The task is to find which of 9 point defects in crystals that contain silicon has a substitution energy of 2.846 eV, within 0.200 eV. The substitution energy is calculated for one candidate at a time, with LDA in VASP.

Previous calculations provide the change in volume per atom of all candidates. The table below lists them.

| candidate | crystal structure | defect | change in volume (%) |
|---|---|---|---|
| Si2GeSn | P3m1 | As-doped, cell of 32 atoms | 0.130 |
| SiGeO4 | Cmmm | In-doped, cell of 24 atoms | 5.282 |
| Si2N2O | Cmc2_1 | F-doped, cell of 30 atoms | 2.234 |
| MoSiC2 | P3m1 | N-doped, cell of 32 atoms | −0.324 |
| Si11Ge | P3m1 | N-doped, cell of 48 atoms | −2.866 |
| Fe2SiO4 | spinel | Al-doped, cell of 28 atoms | 0.960 |
| ZrTi3Si4 | Pm | W-doped, cell of 32 atoms | −1.740 |
| Si3N4 | P31c | Ce-doped, cell of 28 atoms | 5.917 |
| Zr3Si5C8 | P-4 | Al-doped, cell of 32 atoms | −4.936 |

Among point defects in crystals that contain silicon, a larger change in volume per atom mostly goes with a higher substitution energy. The search uses this to pick candidates. The search starts with Al-doped Fe2SiO4. The result is −0.306 eV. Too low a value calls for a larger change in volume per atom. The next candidate is Ce-doped Si3N4, at 5.917 %. The result is 2.761 eV. The result matches the target of 2.846 eV within the tolerance. The search ends with this crystal.